Our question is simple to state: what biaxial strain in the (100) plane brings the mean nearest-neighbour distance of GeO2 (rutile) to 1.8814 Å, to within 0.0020 Å? Calculations with PBEsol in VASP 6.6.1 will tell us. Runs are available at -0.75, 0, +0.75 and +1.5 % and at no other settings.

Our starting point is 0 %, which gives 1.8854 Å.

The result is too high, and stretching a crystal usually moves its atoms apart. Following that, we choose −0.75 % for the next run and obtain 1.8779 Å. No setting reaches the target within the tolerance. The target of 1.8814 Å lies between the results for the neighbouring settings −0.75 % and 0 %, but neither result is close enough. The closest is −0.75 %, with 1.8779 Å. A straight line between the two results reaches the target at about −0.40 %.